At which strain along [010] under uniaxial stress does the volume per atom of SiSn (Cm) reach 26.51 Å³, within 0.01 Å³? Answered by GFN1-xTB calculations in tblite 0.8.0. Runs are possible only at -3, -2, -1 and 0 %.

First run at 0 %: 26.76 Å³. Stretching a crystal usually gives it more volume. With the value too high, this points to -2 %, which gives 26.59 Å³. By a linear estimate the target lies at about -2.9 %. Next run at -3 %, the nearest setting: 26.51 Å³. That meets the target of 26.51 Å³ within tolerance after three runs. Search complete.

The runs described above are listed below in the order they were made.

| strain (%) | volume per atom (Å³) |
|---|---|
| 0 | 26.76 |
| -2 | 26.59 |
| -3 | 26.51 |